**Shear strain between [1-100] and [11-20] needed to reach a target band gap in ZnS (wurtzite)**

At which shear strain between [1-100] and [11-20] does the band gap of ZnS (wurtzite) reach 2.794 eV, within 0.004 eV? This is answered here by calculations with r2SCAN+D3(BJ) in GPAW 26.7.0. The runs were limited to 0, +1.2, +2.4 and +3.6 %, and any answer has to be chosen from among these settings.

Run one is made at 0 %. It gives 2.881 eV.

The search began at one boundary of the settings, where the value proved too high. Moving to the only side left, it tries +1.2 % and finds 2.854 eV.

A straight line through the last two runs reaches the target at about +3.9 %. The nearest available setting is +3.6 %, which gives 2.792 eV.

This is within the tolerance, so the search ends here.